The exercise asked at which share of Ba replaced by Sr the volume per atom of BaTe (rock salt) reached 41.856 Å³, within 0.300 Å³. Calculations with PBEsol in VASP 6.6.1 were used to answer it. The available settings were 0, 25, 50, 75 and 100 %, and no calculations were made between or beyond them.

The search started with a run at 25 %, which gave 40.552 Å³.

Too low, but one run alone did not reveal which way to move. A run at 75 % followed and gave 37.748 Å³.

Drawing a straight line through the last two results, we estimated the target at about 2 %. We ran at 0 %, the nearest available setting, and obtained 41.836 Å³.

This fell within the tolerance, so the search was complete after three runs.

The table below lists every run described above, in the order in which it was carried out.

| share replaced (%) | volume per atom (Å³) |
|---|---|
| 25 | 40.552 |
| 75 | 37.748 |
| 0 | 41.836 |